# Finding the biaxial strain in the (0001) plane that gives Al4GaN5 (R3m) a chosen strain normal to the plane

In this search, the setting that changes is the biaxial strain in the (0001) plane, and the goal is a strain normal to the plane of 0.6 % for Al4GaN5 (R3m), within 0.1 %. All runs use PBEsol in VASP 6.6.1. The calculations can only be carried out at a fixed set of settings, namely -1.6, -0.8, +0.8 and +1.6 %.

The first run, at +1.6 %, gives -0.6 %. It is known that a crystal that is stretched in a plane usually gets thinner across it. Because the result obtained so far is too low, the next run uses -0.8 %, and it yields 0.3 %. A linear estimate from the last two runs puts the target near -1.60 %. The nearest setting we can use is -1.6 %, and it yields 0.6 %. With this, the target of 0.6 % is met within the tolerance, and no further runs are needed.

A summary of all these runs, in the order in which they were made, is given in the table.

```
strain (%)  normal strain (%)
1.6                      -0.6
-0.8                      0.3
-1.6                      0.6
```